Calculations with PET-OMat-S in UPET were run on one candidate at a time to find which of 10 crystals of space group I4/mmm had a maximum zone-centre phonon frequency without LO shift of 469.9 cm⁻¹, within 10.0 cm⁻¹.

Earlier calculations had already given bulk modulus for every candidate. These values are listed below.

| candidate | bulk modulus (GPa) |
|---|---|
| Ba2HfTe4 | 36.00 |
| LuGa2Ni2 | 111.40 |
| Hf2CrN3 | 237.59 |
| CaMnSb2 | 32.50 |
| LaMn4In8 | 164.91 |
| MnNi2 | 131.71 |
| NiIr2Si6 | 167.08 |
| Zr7HfN8 | 239.93 |
| Mn2CoNi12Pt | 185.83 |
| Ta8Co | 192.08 |

Candidates were picked using a trend seen in earlier results for crystals of space group I4/mmm, where those with a higher bulk modulus mostly showed a higher maximum zone-centre phonon frequency without LO shift.

The first calculation, for NiIr2Si6, gave 378.2 cm⁻¹. To bring the value up toward the target, Mn2CoNi12Pt was taken next for its higher bulk modulus of 185.83 GPa. The result was 281.9 cm⁻¹. The result for Mn2CoNi12Pt did not follow the rule of thumb and moved away from the target. Bulk modulus was evidently not all that mattered, and further candidates were calculated. Since the last result fell short of the target, Zr7HfN8 was tried next, as its bulk modulus of 239.93 GPa was higher. It gave 475.3 cm⁻¹. This crystal was accepted as the one sought, which ended the search.